A bulk modulus of 177.7 GPa, within 7.0 GPa, is sought among 13 crystals that contain indium. For this purpose, the candidates are calculated individually with MACE 0.3.16 at the MACE-MPA-0+D3(BJ) level. Values of formation energy from earlier calculations are given below for all candidates.

| candidate | structure | formation energy (eV/atom) |
|---|---|---|
| In2TeSe | Pmn2_1 | -0.383 |
| In4SbP3 | P-43m | -0.109 |
| Lu2AlGaIn2N6 | Pm | -0.869 |
| In7As2P3N2 | Cm | -0.061 |
| In3SbAs2 | Cmc2_1 | -0.136 |
| Sc2AlInO6 | R3 | -3.095 |
| GaIn3Cu4O8 | C2/m | -1.307 |
| La4Sc3InO12 | P-1 | -3.535 |
| Ga5In3TeSe7 | Cm | -0.520 |
| YScInN3 | P3m1 | -1.249 |
| Sc8Al2GaInN12 | P-1 | -1.610 |
| InP | zinc blende | -0.177 |
| GaIn4Sb2As3 | Cm | -0.133 |

Candidates were chosen with reference to earlier results for crystals that contain indium, which show that a higher formation energy mostly goes with a lower bulk modulus.

The calculation for In4SbP3, chosen as the first candidate, gives 63.7 GPa. This result is too low, so a crystal with a lower formation energy is taken next: Sc8Al2GaInN12, with a formation energy of -1.610 eV/atom. It gives 218.5 GPa. A linear estimate from the two most recent results points to a formation energy of about -1.214 eV/atom. The nearest remaining candidate is YScInN3, with -1.249 eV/atom, for which 174.0 GPa is obtained. This is within the tolerance of the target, 177.7 GPa, and this crystal is therefore identified as the one sought. The search ended after three runs.